**Selection by minimum optical phonon frequency among crystals with the Heusler structure that contain palladium**

PBEsol calculations in VASP 6.6.1, one candidate at a time, seek a minimum optical phonon frequency of 80.86 cm⁻¹ (within 3.00 cm⁻¹) among 14 crystals with the Heusler structure that contain palladium. Earlier calculations provide the mean nearest-neighbour distance of every candidate, listed below.

```
candidate  mean nearest-neighbour distance (Å)
LiCdPd2                                 2.6992
Hf2ZnPd                                 2.8375
TiPd2Ir                                 2.6755
Ni2PdSn                                 2.6021
Cu2PdSn                                 2.6592
HfInPd2                                 2.8139
TiPd2Sn                                 2.7626
FeCoPd2                                 2.5747
LiPdSn2                                 2.8914
LiPd2Ge                                 2.5936
ScAlPd2                                 2.7308
YPd2Pb                                  2.9369
LiPd2Bi                                 2.7927
LiAl2Pd                                 2.6187
```

Earlier results for crystals with the Heusler structure that contain palladium show that a larger mean nearest-neighbour distance mostly goes with a lower minimum optical phonon frequency. This guides the choice among the candidates.

1. The first candidate is LiAl2Pd, with a minimum optical phonon frequency of 198.81 cm⁻¹.
2. This is too high, so a crystal with a larger mean nearest-neighbour distance comes next: YPd2Pb, with 2.9369 Å. It gives 65.63 cm⁻¹.
3. The last two results, joined by a straight line, reach the target at a mean nearest-neighbour distance of about 2.9005 Å. Of the remaining crystals, LiPdSn2 with 2.8914 Å is closest. It gives 77.75 cm⁻¹.
4. A linear estimate from the last two results places the target near a mean nearest-neighbour distance of 2.8797 Å. The closest remaining candidate is Hf2ZnPd, at 2.8375 Å, giving 79.36 cm⁻¹.

This crystal meets the target 80.86 cm⁻¹ within the tolerance and ends the search after four runs.